The task is to find the biaxial strain in the (0001) plane at which the in-plane stress of TaN (P-62m) reaches -10.077 GPa, within 2.000 GPa. We answer it with PBEsol calculations in VASP 6.6.1. Calculations are available only at -3, -1.5, +1.5 and +3 %, so the answer has to be chosen from among these settings.

We begin at +3 % and obtain 19.079 GPa.

We know that more stretching needs more tensile stress. With the value so far too high, this tells us to continue with -1.5 %, and that run yields -10.994 GPa. This meets the target of -10.077 GPa within the tolerance, which ends the search.